The aim of this search is to find which of 12 films with (010) faces that contain silicon has a work function of 4.44 eV, within 0.03 eV. The work function is calculated with PBE in VASP 6.6.1 for one candidate at a time. Earlier calculations give the mean nearest-neighbour distance for each candidate, as shown in the following table.

| candidate | crystal structure | film | mean nearest-neighbour distance (Å) |
|---|---|---|---|
| ScCoSi(010) | Pnma | 8.0 Å | 2.37 |
| Si2C(010) | C2/m | 9.7 Å | 1.77 |
| CoPdSi2(010) | P2_1/m | 4.9 Å | 2.27 |
| ZrHfCo4Si4(010) | C2/m | 7.5 Å | 2.34 |
| NiPdSi2(010) | Pmc2_1 | 11.9 Å | 2.35 |
| TiIrSi2(010) | Pmc2_1 | 14.0 Å | 2.41 |
| Ni2SiGe(010) | Pmc2_1 | 11.5 Å | 2.31 |
| ZrHfSi2(010) | P2_1/m | 3.8 Å | 2.58 |
| W2MoSi6(010) | Fmmm | 7.9 Å | 2.55 |
| SrZn2Si2(010) | Imm2 | 4.4 Å | 2.62 |
| Sc2Pt3Si2(010) | Pbam | 8.7 Å | 2.55 |
| Ti5Al2Si8(010) | – | 10 Å, Al at the surface | 2.53 |

Among films with (010) faces that contain silicon, earlier results show that those with a larger mean nearest-neighbour distance mostly have a smaller work function. This trend guided the choice of candidates.

Starting with Si2C(010), the calculated work function is 4.54 eV.

The value exceeds the target, and the search therefore moves to a larger mean nearest-neighbour distance. For CoPdSi2(010), with a mean nearest-neighbour distance of 2.27 Å, the result is 4.72 eV.

The calculation for CoPdSi2(010) departs from the expected trend and moves away from the target. This indicates that other factors besides the mean nearest-neighbour distance play a part. The search continues with the remaining candidates. With the result too high, Ti5Al2Si8(010) is chosen next for its larger mean nearest-neighbour distance of 2.53 Å. It gives 4.42 eV.

This crystal is therefore the one that was sought, found after three runs.